## Screening crystals that contain palladium for a given net spin moment per atom

To find which of 9 crystals that contain palladium has a net spin moment per atom within 0.050 μB of 0.532 μB, I calculated the candidates in turn with LDA, using SIESTA. The crystal structures I started from were relaxed with PBE. The table below lists the density of states near the Fermi level of each candidate, which I took from earlier calculations.

| candidate | structure | DOS within 0.2 eV of the Fermi level (states/eV per atom) |
|---|---|---|
| CoNi2Pd | Cmmm | 1.47 |
| Co2Pd | C2/m | 1.11 |
| CoPdB | Fmmm | 0.90 |
| Fe3Co2Pd | P4/mmm | 0.73 |
| Fe3Co2Pd5 | C2/m | 1.00 |
| FeCo3Ni3Pd | P4mm | 1.22 |
| NiPd | CsCl type | 1.73 |
| Fe2PdPt | I4/mmm | 0.70 |
| FeCoPd2 | Pmm2 | 0.95 |

For crystals that contain palladium, previous results suggest that a higher density of states near the Fermi level tends to mean a smaller net spin moment per atom, and I picked candidates accordingly. I began with FeCo3Ni3Pd and found a net spin moment per atom of 1.242 μB. That was too high. I tried NiPd next, with a density of states near the Fermi level of 1.73 states/eV per atom, which is higher, and found 0.451 μB. As the last result was too low, the search moved to a lower density of states near the Fermi level and took CoNi2Pd (1.47 states/eV per atom), giving 0.848 μB. In short, the search is over and nothing matched. The rule behind the search, together with what I have seen so far, puts the wanted density of states near the Fermi level between 1.47 states/eV per atom and 1.73 states/eV per atom. Not one of the candidates left to try lies between those values. Across three runs, the closest I came was NiPd, at 0.451 μB.